# Which of the crystals of four elements has the wanted effective hole mass

Among 10 crystals of four elements, we look for an effective hole mass of 1.137 mₑ, within 0.040 mₑ. Calculations with PBEsol in VASP 6.6.1 test the candidates one after another. Earlier calculations give the minimum direct gap of each candidate. The table lists them.

```
candidate    structure  minimum direct gap (eV)
Li4YVO6             C2                     1.88
AlIn4AsP4          R3m                     0.50
LiSbTeO            R3m                     1.46
Al2Ga2SbAs3        R3m                     0.30
Sb2As2Te3S3         Cm                     0.46
MgZnSi2N4           Pc                     4.03
MgTiAl2O6       P4/mmm                     0.96
Ga5SbAs3P           Cm                     0.32
MgZn3CdSe5        Imm2                     1.16
Li3NbTe3Se         R3m                     1.90
```

The choice is guided by earlier results. In crystals of four elements, a larger minimum direct gap mostly comes with a larger effective hole mass.

The search begins with Ga5SbAs3P. It gives 0.067 mₑ. This falls short. A larger minimum direct gap should help, so Li3NbTe3Se is tried. Its minimum direct gap is 1.90 eV, its result 0.993 mₑ. Too low. We move to a larger minimum direct gap and pick MgZnSi2N4 (4.03 eV). The result is 1.129 mₑ. This is within the tolerance. It is the crystal we were looking for.